The aim here is to find the biaxial strain in the (010) plane at which Sc5Al2P7 (C2/m) attains a mean nearest-neighbour distance of 2.5146 Å, to within 0.0030 Å. The answer comes from calculations with r2SCAN, run in VASP 6.6.1. Calculations are available only at the following settings: -2, -1, 0, +1 and +2 %.

Starting at 0 % gives a value of 2.5641 Å. It is well established that stretching a crystal usually moves its atoms apart. As the current result was too high, the setting -1 % was the sensible next choice, and it returned 2.5407 Å.

A straight line through the previous two results meets the target at approximately -2.1 %. Running at the nearest available setting, -2 %, gives 2.5165 Å. This satisfies the requirement. The setting -2 % gives 2.5165 Å, close enough to 2.5146 Å, after three runs.